Among 13 crystals of space group P6_3mc, one is sought whose formation energy is -1.37 eV/atom within 0.08 eV/atom. Calculations with PBE+U in VASP 6.6.1 are run on one candidate after another.

From earlier calculations, we already know the volume per atom of every candidate. The table lists them.

| candidate | volume per atom (Å³) |
|---|---|
| K6NiO4 | 19.26 |
| RbMnSe2O6 | 17.36 |
| Na3Tl3CoO4 | 17.61 |
| NiHg3O4 | 16.53 |
| K6FeO4 | 21.49 |
| Cs6NiO4 | 29.79 |
| Gd3Cu8Pb4 | 19.61 |
| Sr3Mn2WO9 | 13.40 |
| Na3Eu3GeAs4 | 27.88 |
| Rb6NiO4 | 22.47 |
| K3Na3MnO4 | 16.84 |
| CsCrSe2O6 | 18.49 |
| K2MnF6 | 15.62 |

For crystals of space group P6_3mc, the volume per atom and the formation energy have mostly risen together in earlier results. So we pick candidates with that in mind.

1. The search opens with Sr3Mn2WO9, whose formation energy is -2.65 eV/atom.
2. The value falls short, so we pick K6FeO4, with a larger volume per atom of 21.49 Å³. Its result is -1.35 eV/atom.

This is the one. No further candidates are needed.